Using GPAW 26.7.0 with PBEsol, we search for the share of Cu replaced by Ag at which the mean nearest-neighbour distance of Cu2HgSnTe4 (Fmm2) equals 2.6843 Å to within 0.0070 Å. For this question, results are available only for 0, 25, 50, 75 and 100 %.

We start with 100 % and obtain 2.7475 Å. Too high at the first, end-of-range setting. That leaves settings on one side only. The next, 50 %, gives 2.6328 Å. A straight line through the last two runs reaches the target at about 72 %. The nearest setting available is 75 %, which gives 2.6869 Å. The result is within the tolerance of the target value, so no further runs are needed. In total the search took three runs.